TiVSi2Ge2 (F222): finding the strain along [100] under uniaxial stress for a given transverse strain

We seek the strain along [100] under uniaxial stress at which TiVSi2Ge2 (F222) has a transverse strain of -0.267 % (tolerance 0.030 %). The transverse strain is calculated with PET-OMAD-S, using UPET 0.3.1. Calculations can only be run at the following settings: -1.6, -0.8, +0.8 and +1.6 %.

Starting at -1.6 %, the calculation gives 0.281 %.
At present the value is too high. It is known that a crystal that is stretched in one direction usually shrinks across it, so the search moves to +0.8 %. This gives -0.136 %.
A linear estimate from the last two runs puts the target near +1.55 %. We take the closest setting, +1.6 %, and obtain -0.263 %.
The result agrees with the target of -0.267 % within the tolerance, so no further runs are needed.